### Search among crystals that contain tellurium for a given minimum direct gap

Using HSE06+D3(BJ) in VASP, candidates from 13 crystals that contain tellurium are calculated in turn to find a minimum direct gap of 1.922 eV, within 0.030 eV. Geometries come from an earlier relaxation with PBE+D3(BJ). For guidance, the known mean atomic mass of all candidates:

```
candidate      structure  mean atomic mass (u)
InTe               P-6m2                 121.2
BiSb3Te6              Pm                 134.0
Sb4Te3Se3             Cm                 110.7
Bi2Sb2Te2Se3S         Pm                 118.6
Ga3InTe2Se2         P3m1                  92.1
BiSbTe3              R3m                 142.7
Bi2Te3              R-3m                 160.2
Bi3SbTe6              Cm                 151.4
BiSbTe2Se         P2_1/m                 133.0
Al4TeSeS2           P3m1                  47.3
Bi2TeSeS             R3m                 131.3
Ga3InTe4            P3m1                 104.3
Ga3InTeSe3          P3m1                  86.1
```

Guide for the choice: in earlier results for crystals that contain tellurium, mean atomic mass and minimum direct gap mostly move in opposite directions, a higher mean atomic mass with a smaller minimum direct gap. The search begins with Ga3InTeSe3, whose minimum direct gap is 0.575 eV. That is below the target, so the next candidate should have a lower mean atomic mass: Al4TeSeS2, whose mean atomic mass is 47.3 u. It gives 1.917 eV. That meets the target of 1.922 eV: Al4TeSeS2 gives 1.917 eV.